The task is to find which of 13 crystals of space group Fmm2 has a density of 4.93 g/cm³, within 0.30 g/cm³. The density is calculated for one candidate at a time, with PBEsol in VASP 6.6.1. Known values of the mean atomic mass for the candidates are these.

```
candidate         mean atomic mass (u)
Zn4BeCdHg2Te4Se4                100.65
Li2ZnGeSe2S2                     46.74
Al2Ga2Sb3As                      79.20
Rb2Pt3Se2S2                     108.69
GaAgHg2Se2S2                    100.10
NbTl3Se2S2                      116.01
In2B2SbP3                        58.24
Al4P2TeSe                        47.06
Al4CoNi2Rh                       48.39
Ta10SiGe5                       137.55
Al3CoCu2                         44.50
Ta3NbSi2                        115.32
BaAg2GeSe2S2                     80.97
```

The candidates are crystals of space group Fmm2. For such crystals of space group Fmm2, earlier results link a higher mean atomic mass with a higher density in most cases. The choice relies on this link.

1. BaAg2GeSe2S2 is calculated first. Its density is 5.54 g/cm³.
2. Too high. The next pick is Al2Ga2Sb3As, whose mean atomic mass is lower, at 79.20 u. The result is 4.82 g/cm³.

The match is found. The search ends here, after two runs.